To find the biaxial strain in the (001) plane at which K2TaNbO6 (P4/mmm) has a volume per atom of 13.01 Å³ (within 0.03 Å³), I ran a series of PET-OMat-S calculations with UPET. We can run the calculation at -1, 0, +1 and +2 % and at no other setting.

The search begins at 0 %, which gives 13.20 Å³. Because stretching a crystal usually gives it more volume, a result that is too high points toward -1 %. Running that setting gives 12.99 Å³.

The result is within the tolerance, which ends the search after two runs. Interpolated from the runs, exactly 13.01 Å³ corresponds to around -0.90 %.